Tuning the density of PbBi4Te7 (P-3m1) through the biaxial strain in the (0001) plane

To find the biaxial strain in the (0001) plane at which PbBi4Te7 (P-3m1) attains a density of 8.536 g/cm³, within 0.008 g/cm³, we performed a series of PET-OMAD-S+D3(BJ) calculations with UPET. Since runs are possible only at -1.5, -0.75, 0 and +0.75 %, the answer is restricted to these values.

At -1.5 %, the initial run gives 8.595 g/cm³. It is known that stretching a crystal usually lowers its density. As the current result was too high, this pointed to 0 % as the next setting, and the run there gave 8.485 g/cm³.

The straight line defined by the last two results crosses the target at approximately -0.70 %, so the next run was made at -0.75 %, the nearest available setting. It yields 8.537 g/cm³. The result is thus within the tolerance, and the search concluded after three runs in total.